# The minimum direct gap as a criterion for choosing among crystals that contain yttrium

The task is to find a crystal with a minimum direct gap of 4.36 eV, within 0.10 eV, among 8 crystals that contain yttrium. Each candidate is calculated separately with LDA in Elk 10.4.9. Before these calculations, the structures were relaxed with PBE. We know the mean atomic mass of all candidates beforehand. It is given in the table.

| candidate | mean atomic mass (u) |
|---|---|
| YIn2N3 (Immm) | 60.09 |
| YAlO3 (cubic perovskite) | 32.78 |
| YF3 (ReO3 type) | 36.48 |
| Y2O3 (R-3c) | 45.16 |
| YBe2N2Cl (P-6m2) | 28.40 |
| LuYGaN3 (Imm2) | 62.60 |
| La2YScO6 (P-3m1) | 50.77 |
| YHSe (P-6m2) | 56.30 |

Among crystals that contain yttrium, a higher mean atomic mass has in earlier results mostly gone together with a smaller minimum direct gap. The search draws on this tendency. For YIn2N3, the first candidate, the calculation yields 0.44 eV. This is too low, so a crystal with a lower mean atomic mass comes next. It is YF3, with a mean atomic mass of 36.48 u, and it gives 7.40 eV. Through the two latest results we draw a straight line, which meets the target near a mean atomic mass of 46.79 u. We take Y2O3, with 45.16 u, and obtain 4.43 eV. This value is close enough to the target of 4.36 eV. The search among the crystals ends here.